Candidates from a set of 10 crystals that contain zinc are calculated one at a time with PBE+D3(BJ) in GPAW 26.7.0, until one shows an effective hole mass of 0.53 mₑ within 0.05 mₑ.

The following table gives the band gap of each candidate as obtained in earlier calculations.

| candidate | structure | band gap (eV) |
|---|---|---|
| ZnBeS2 | P3m1 | 3.07 |
| Zn2HgTe3 | P6_3mc | 0.35 |
| ZnCdHgS3 | P3m1 | 0.56 |
| MgZn2Te3 | P6_3mc | 1.45 |
| MgZn2CdO4 | Amm2 | 0.76 |
| HfZnAl2O6 | P-3m1 | 1.12 |
| ZnBeTeSe | P3m1 | 1.45 |
| ZnSnS3 | P3m1 | 0.33 |
| Zn2TeS | P3m1 | 0.32 |
| Mg2ZnCl6 | C2/m | 4.59 |

We rely on earlier results for crystals that contain zinc, in which a larger band gap mostly accompanies a larger effective hole mass, to select among the candidates.

The first candidate, ZnBeTeSe, gives 0.33 mₑ. Being below the target, this points to a crystal with a larger band gap, and ZnBeS2, at 3.07 eV, yields 0.56 mₑ. With this result, the search finds the crystal that matches the target of 0.53 mₑ.